# Finding the right thickness of a film with (10-10) faces for a target mean nearest-neighbour distance of Cu (hcp)

Using PBEsol in GPAW, we search for the thickness of a film with (10-10) faces that gives Cu (hcp) a mean nearest-neighbour distance of 2.4923 Å, within a tolerance of 0.0007 Å. In this set of calculations, runs are possible at 6.6, 8.7, 10.9 and 13.1 Å and nowhere in between.

A first run at 10.9 Å comes out at 2.4909 Å. This lies below the target. To see which way the value moves, we run at 6.6 Å as well and get 2.4693 Å.

That step went the wrong way, so we try 13.1 Å, on the other side. It gives 2.4927 Å. This lands close enough to 2.4923 Å, and we stop.